Question: which of 10 films that contain molybdenum has a density of states near the Fermi level of 0.582 states/eV per atom, within 0.030 states/eV per atom? The density of states near the Fermi level is calculated with PBEsol in GPAW 26.7.0, one candidate at a time. The mean nearest-neighbour distance of each candidate, known from earlier calculations, is listed below.

```
candidate,crystal structure,film,mean nearest-neighbour distance (Å)
WMoSi2(10-10),P-3m1,10.7 Å,2.4667
MoP2(010),Cmc2_1,11.1 Å,2.2679
MnMo(010),Cmmm,12.7 Å,2.5418
Mo2C(001),Pbcn,5.2 Å,2.0545
Nb2Mo9(111),–,"10 Å, Nb at the surface",2.6105
W2Mo7(111),–,"8 Å, W at the surface",2.5533
Ti2Mo5(001),–,"11 Å, Ti at the surface",2.6746
MoSi(001),P2_13,7.3 Å,2.4970
NbMo(010),Cmmm,4.5 Å,2.6425
WMoSi4(001),I4_1/amd,7.8 Å,2.5270
```

Trend for films that contain molybdenum from earlier results: larger mean nearest-neighbour distance, mostly higher density of states near the Fermi level. The search follows this trend.

The search begins with MoSi(001), for which the calculated density of states near the Fermi level is 0.755 states/eV per atom.

The result is too high. WMoSi2(10-10), with a smaller mean nearest-neighbour distance of 2.4667 Å, follows and gives 0.586 states/eV per atom.

This meets the target within the tolerance, and the search among the crystals ends here.